Search of crystals of space group R-3 for a set value of mean nearest-neighbour distance

The aim is to find which of 13 crystals of space group R-3 has a mean nearest-neighbour distance of 2.2082 Å, to within 0.0100 Å. The mean nearest-neighbour distance is calculated with CHGNet 0.3.0 in the chgnet package, one candidate at a time. The search is guided by the mean atomic mass, known for all candidates and given below.

| candidate | mean atomic mass (u) |
|---|---|
| Mn3SO6 | 29.3 |
| NaBiO3 | 56.0 |
| HfNiO3 | 57.0 |
| Y2ZnNiO6 | 39.8 |
| Mn3TeO6 | 38.8 |
| KSbO3 | 41.8 |
| Li2NbSbO6 | 32.5 |
| MgSnO3 | 38.2 |
| La2GaFeO6 | 49.9 |
| Ba2TaBiO6 | 76.1 |
| Mo6SbS8 | 63.6 |
| Li2NbVO6 | 25.4 |
| Mn3SeO6 | 34.0 |

Previous work on crystals of space group R-3 shows that a higher mean atomic mass usually goes with a larger mean nearest-neighbour distance. Within crystals of space group R-3, this serves as a guide when choosing which candidate to calculate. First, Mn3TeO6 is calculated, giving a mean nearest-neighbour distance of 2.0153 Å. The result is below the target, which points to a crystal with a higher mean atomic mass. NaBiO3, whose mean atomic mass is 56.0 u, gives 2.1825 Å. On a straight line through the two latest results, the target corresponds to a mean atomic mass of about 58.6 u. Among the remaining candidates HfNiO3 is nearest, with 57.0 u. Its value is 2.0467 Å. The value for HfNiO3 departs from the target, contrary to expectation from its mean atomic mass. Other factors play a part, and the search proceeds. Since the result falls short of the target, Ba2TaBiO6 is chosen next for its higher mean atomic mass of 76.1 u. Its value is 2.2031 Å. That is within the tolerance: Ba2TaBiO6 gives 2.2031 Å, and four runs were needed in all.